## A target band gap among crystals that contain selenium

The aim is to find, among 13 crystals that contain selenium, a crystal whose band gap comes to 1.643 eV within 0.100 eV. The band gap of one candidate at a time is calculated with PBE0@PBE in GPAW 26.7.0. The calculations start from crystal structures that had previously been relaxed with PBEsol. Before any calculation of the target property, the mean atomic mass of every candidate was already available, as listed below.

```
candidate    structure  mean atomic mass (u)
Mg6SeS5           P3m1                  32.1
Mg2SeS             R3m                  39.9
Cd3Se3O10         P2_1                  45.9
Cd2TeSe             Cm                 107.8
Mg3Pb3Se2S4         Cm                  81.7
MgZn2SeS2         P3m1                  49.7
Zn2TeSe            R3m                  84.3
AlGa2InSe6          Cm                  75.5
ZnBeTeSe           R3m                  70.2
MgHgTeSe           R3m                 107.9
In2CdSe4         I-42m                  94.0
Mg7HgTe2Se6       Amm2                  68.7
K4SeS             R-3m                  44.6
```

Since earlier results for crystals that contain selenium show that those with a higher mean atomic mass mostly have a smaller band gap, the mean atomic mass served as a guide in choosing the next candidate. The search starts with Mg6SeS5, whose band gap comes out at 4.457 eV. The result is too high. A crystal with a higher mean atomic mass is chosen next, namely In2CdSe4, with 94.0 u, and the calculation gives 2.224 eV. That result is too high, so the next candidate is a crystal with a higher mean atomic mass: Cd2TeSe, whose mean atomic mass is 107.8 u. It gives 1.918 eV. Since the value lies above the target, the search moves to a higher mean atomic mass and takes MgHgTeSe (107.9 u), which yields 1.669 eV. This crystal is therefore the one the search was looking for, found after four runs.